Our target is a mean nearest-neighbour distance of 1.9701 Å for HfTiO4 (Pmmn), within 0.0005 Å, and the setting to vary is the pressure. Each run is a PBE calculation in VASP. Any answer has to come from a short list, since runs are available at 0, 5, 10, 15 and 20 GPa and nowhere in between.

We begin at 5 GPa, which yields 1.9798 Å.
So far the value is too high. Since pressure usually brings the atoms closer together, the next setting to try is 15 GPa, which gives 1.9735 Å.
If the last two results are joined by a straight line, the target lies at about 20.4 GPa. The nearest setting available, 20 GPa, gives 1.9701 Å.
The result is within the tolerance, so the search finishes after three runs.